Finding the pressure at which Cu7Rh (P-6m2) reaches a target volume per atom

To answer at which pressure the volume per atom of Cu7Rh (P-6m2) reaches 12.948 Å³ within 0.040 Å³, runs with PBEsol in GPAW 26.7.0 are carried out. Within this work, runs are possible at 0, 2.5, 5, 7.5 and 10 GPa and at no other settings.

First, 5 GPa is tried, giving 12.571 Å³.
It is known that pressure lowers the volume per atom. With the present value too low, the next run therefore uses 0 GPa, which yields 12.968 Å³.
The tolerance is satisfied at this point, which concludes the search.